**Matching a chosen ionisation energy within sheets that contain germanium**

Of 10 sheets that contain germanium, one is sought whose ionisation energy is 5.73 eV, within 0.04 eV. Runs use LDA in VASP, one candidate after another. The structures had been relaxed beforehand with rev-vdW-DF2.

The table lists the band gap for each candidate, taken from earlier calculations.

| candidate | form | band gap (eV) |
|---|---|---|
| Ge4Te2SeS | 2 layers | 0.6 |
| GeSnSe2 | 4 layers | 0.6 |
| GeBiSbTe4 | single layer | 0.9 |
| Ge2SeS | single layer | 1.2 |
| GeSnS3 | 2 layers | 1.4 |
| GePbS3 | single layer | 2.1 |
| GeBi2Te4 | single layer | 0.9 |
| Ge4SeS3 | single layer | 1.1 |
| Ge2PBr | 2 layers | 1.1 |
| Ge2Bi3SbTe8 | single layer | 0.9 |

Earlier results suggest a rule for sheets that contain germanium. Those with a larger band gap mostly show a higher ionisation energy, and the next candidate is picked accordingly.

For GeBiSbTe4, the first candidate, the ionisation energy is 5.26 eV.

Too low. The next candidate should have a larger band gap, so GeSnS3 (1.4 eV) is tried. It gives 5.73 eV.

This is the crystal that was looked for, so the search ends here.